For WMo3Se4S4 (P3m1), the biaxial strain in the (0001) plane is to be found at which the effective hole mass equals 0.89 mₑ within 0.02 mₑ. Runs are made with r2SCAN+D3(BJ) in VASP 6.6.1. The available settings are restricted to -2, -1, 0 and +1 %.

At 0 %, a value of 0.95 mₑ is obtained. This is too high. Since one run does not show which direction to take, a second run is made at -1 %, giving 1.05 mₑ. A straight line through the last two runs reaches the target at about +0.6 %. The nearest available setting, +1 %, gives 0.86 mₑ. The search ends without a suitable setting. The neighbouring settings 0 % and +1 % give results on either side of the target, 0.89 mₑ, and both lie outside the tolerance. The nearest result, 0.86 mₑ, belongs to +1 %. Linear interpolation places the target at about +0.7 %.